## Share of Al replaced by Ga as a handle on the lattice parameter a of AlN (rock salt)

We look for the share of Al replaced by Ga that gives AlN (rock salt) a lattice parameter a of 4.19 Å, within 0.01 Å, using CHGNet 0.3.0 calculations in the chgnet package. You may choose from 0, 25, 50, 75 and 100 %, and no other settings are possible.

A first calculation at 0 % yields 4.06 Å. Since the starting setting was an extreme one and its result came out too low, the search can only move in one direction. Trying 50 % gives 4.19 Å. The target of 4.19 Å is now met within the tolerance, and the search is complete.